We want to find the biaxial strain in the (0001) plane at which LaTi2BiO6 (R32) has a mean nearest-neighbour distance of 2.0920 Å, to within 0.0009 Å. The calculations are done with PBEsol in SIESTA 5.4.2. In this protocol, the allowed settings are fixed to -0.8, 0, +0.8 and +1.6 %. Intermediate settings cannot be run.

The starting point is 0 %, with a result of 2.0869 Å. Known from physics: stretching a crystal usually moves its atoms apart. With the current value too low, the search moves to +1.6 % and obtains 2.0992 Å. Drawing a straight line through the last two results, we expect the target near +0.66 %. The closest setting we can use is +0.8 %. It gives 2.0924 Å. With this, the target of 2.0920 Å is met within the tolerance, and the search stops.

All of the runs discussed so far are gathered below, in the order in which they were made.

```
strain (%)  mean nearest-neighbour distance (Å)
0                                        2.0869
1.6                                      2.0992
0.8                                      2.0924
```